Which strain along [010] under uniaxial stress gives In3Ag12Au (Pmmm) a volume per atom of 17.511 Å³, to within 0.005 Å³? PET-OMAD-S runs in UPET settle this. Runs are possible only at the following settings: -0.8, 0, +0.8 and +1.6 %.

The search starts at 0 %, which gives 17.445 Å³. The result so far is too low. As stretching a crystal usually gives it more volume, the search moves to +1.6 %, which yields 17.514 Å³. The target 17.511 Å³ is met within the tolerance, and the search ends. Interpolating between the runs gives about +1.530 % for exactly 17.511 Å³.